Setting the density of TiCoSb (half-Heusler) by varying the share of Ti replaced by Zr

The task is to find the share of Ti replaced by Zr that brings the density of TiCoSb (half-Heusler) to 8.11 g/cm³, within 0.03 g/cm³. Each run is a calculation with PBEsol in the unnamed code. The choice of setting is limited. A run can be made at 0, 25, 50, 75 and 100 % only.

The search starts at 100 %, which gives 8.27 g/cm³. The value from the first run is too high. That run used the outermost setting, so nothing lies further in that direction. We therefore turn to 75 %, and obtain 8.13 g/cm³. This is within the tolerance. No further run is needed.